## Finding a crystal with a chosen electronic permittivity among crystals that contain aluminium

Which of these 11 crystals that contain aluminium has an electronic permittivity of 8.52, within 0.20? We calculate the electronic permittivity for one candidate at a time, using PBE in VASP. Before we start, it helps to look at the minimum direct gap of each candidate. These values come from earlier calculations:

| candidate | minimum direct gap (eV) |
|---|---|
| Al5BN6 (R32) | 3.544 |
| Sc2AlN3 (I-4m2) | 2.404 |
| Al3BN4 (P-43m) | 3.363 |
| Sc3AlIn2N6 (C2/m) | 1.830 |
| NaAlMo2O8 (P2) | 2.393 |
| Al4As3P (Pmm2) | 1.448 |
| Al2CuAgS4 (I-4) | 1.594 |
| Al5InN6 (P31m) | 2.929 |
| LaLuAl2O6 (R3) | 5.116 |
| RbKAl2Ge2O8 (P3) | 3.811 |
| YAl5N6 (R32) | 2.148 |

Earlier results for crystals that contain aluminium show that those with a larger minimum direct gap mostly have a lower electronic permittivity. We use this to guide our choice.

First we calculate Al5BN6 and get an electronic permittivity of 4.90.

To bring the value up, we go to a crystal with a smaller minimum direct gap: Al4As3P, at 1.448 eV. This gives 9.20.

If we draw a straight line through the last two results, the target falls at a minimum direct gap of about 1.779 eV. The closest remaining candidate is Sc3AlIn2N6 (1.830 eV), which gives 8.65.

So this is the crystal we were looking for, and the search stops here after three runs.